I searched for the share of Hf replaced by Sn at which the calculated formation energy of ZrHf3O8 (I-42m) equals -1.9897 eV/atom within 0.0800 eV/atom. All runs used PBE in VASP 6.6.1. I could run the calculations only at the following settings: 0, 33.3, 66.7 and 100 %.

A first run at 66.7 % resulted in -2.4948 eV/atom. The value was too low. Since one run alone does not indicate the direction, a second run followed at 33.3 %, giving -2.9917 eV/atom.

Moving in that direction increased the distance from the target, so the next setting was 100 %, on the other side. It gave -1.9767 eV/atom. This falls within the tolerance, and the search was complete. An interpolation between the runs places the exact value of -1.9897 eV/atom at about 99.2 %.